Worked exercise: screening crystals of two elements for a given minimum direct gap

The exercise asked which of 13 crystals of two elements had a minimum direct gap of 1.171 eV, within 0.100 eV. The minimum direct gap was calculated with PBE in CP2K, one candidate at a time. Before these calculations, the crystal structures had been relaxed with PBE+D3(BJ).

The known mean atomic mass of each candidate is given below.

| candidate | structure | mean atomic mass (u) |
|---|---|---|
| WSe2 | P6_3/mmc | 113.93 |
| Nb2O5 | C2/c | 37.97 |
| HfS2 | CdI2 type | 80.87 |
| HfS2 | Pa-3 | 80.87 |
| HfCl4 | P2/c | 64.06 |
| SnCl4 | P2/c | 52.10 |
| Sb2S3 | Pnma | 67.94 |
| ZrCl4 | P2/c | 46.60 |
| ZrS2 | CdI2 type | 51.78 |
| ZrO2 | CdI2 type | 41.07 |
| RuS2 | Pa-3 | 55.06 |
| WO3 | Cmcm | 57.96 |
| WSe3 | P4/ncc | 105.19 |

The choice was guided by earlier results for crystals of two elements: among them, a higher mean atomic mass mostly came with a smaller minimum direct gap.

We began with ZrO2 and obtained 4.419 eV. The last value exceeded the target, so WSe3, with its higher mean atomic mass of 105.19 u, was calculated next, giving 0.434 eV. The last value fell short of the target, so HfS2 (Pa-3), with its lower mean atomic mass of 80.87 u, was calculated next, giving 0.649 eV. Since the value was below the target, the search moved to a lower mean atomic mass with Sb2S3, at 67.94 u, which gave 1.216 eV. This crystal met the target within the tolerance, and the search ended after four runs.